**Finding the biaxial strain in the (0001) plane that gives Zn2GeSnO6 (R3) a chosen in-plane stress**

Which biaxial strain in the (0001) plane gives Zn2GeSnO6 (R3) an in-plane stress of −6.6 GPa? The tolerance is 0.6 GPa. Runs with rigid-ion Morse in LAMMPS settle this. The permitted settings are -1.6, -0.8, +0.8 and +1.6 %. Runs at other settings are not possible.

The first run, at +0.8 %, gives 3.1 GPa. The result up to now is too high. The relevant fact is that more stretching needs more tensile stress. This points toward −1.6 %. At −1.6 % the value is −6.7 GPa. The result matches the target of −6.6 GPa within the tolerance. The search stops after two runs. By interpolation, the value of −6.6 GPa lies at about −1.576 %.